Using VASP with HSEsol, I determine which of 17 crystals that contain zinc has a minimum direct gap of 0.45 eV, to within 0.10 eV, by calculating one candidate after another. The crystal structures were relaxed beforehand with PBE. The mean atomic mass is already known for each candidate:

```
candidate           mean atomic mass (u)
ZnCdHgTe3 (P3m1)                   126.9
ZnTe (zinc blende)                  96.5
HgZnTe2 (P6_3mc)                   130.3
Zn4Te3Se (P3m1)                     90.4
ZnSe (wurtzite)                     72.2
Zn2Cd2TeS3 (P3m1)                   72.4
ZnIn6SiN8 (P3m1)                    55.9
ZnO (wurtzite)                      40.7
MgZnSeS (P3m1)                      50.2
ZnIn6SnN8 (P3m1)                    61.6
MgZn3O4 (Pm)                        35.6
Zn2SeS (P-4m2)                      60.4
MgZnO2 (R3m)                        30.4
Zn2SeS (Cm)                         60.4
CaZn3O4 (Pm)                        37.5
ZnCdSeS (Pmm2)                      72.2
TiZnO3 (R-3)                        32.2
```

For crystals that contain zinc, earlier results show the mean atomic mass and the minimum direct gap mostly moving in opposite directions: a higher mean atomic mass, a smaller minimum direct gap. I choose the candidates with this in mind.

My first calculation is for ZnIn6SiN8. It gives 0.81 eV. With the result above the target, I go to a higher mean atomic mass and calculate ZnIn6SnN8 (61.6 u). It gives 0.40 eV. With this crystal the target is met, and I end the search after two runs.